Searching among crystals of space group P4/mmm for a given maximum zone-centre phonon frequency without LO shift

The task is to find, among 8 crystals of space group P4/mmm, a crystal with a maximum zone-centre phonon frequency without LO shift of 645 cm⁻¹, to within 20 cm⁻¹. Each candidate is calculated separately with rev-vdW-DF2 in CP2K.

For every candidate, the bulk modulus is already known from earlier calculations. Here they are.

```
candidate  bulk modulus (GPa)
ZrTiC2                 234.97
K3BaSe2I                18.72
HfTaC2                 295.39
TiNbCN                 297.90
K3BaSe2Br               19.68
K3BaSe2Cl               20.34
TiAlC2                 217.13
CaYSbS                  58.67
```

In earlier results for crystals of space group P4/mmm, crystals with a higher bulk modulus mostly show a higher maximum zone-centre phonon frequency without LO shift. The choice of candidate follows this trend. The first candidate is TiAlC2, which gives 602 cm⁻¹. The result falls short of the target. So we look for a higher bulk modulus and take HfTaC2, with 295.39 GPa. Its result is 639 cm⁻¹. That is close enough to 645 cm⁻¹, and the search ends with this crystal.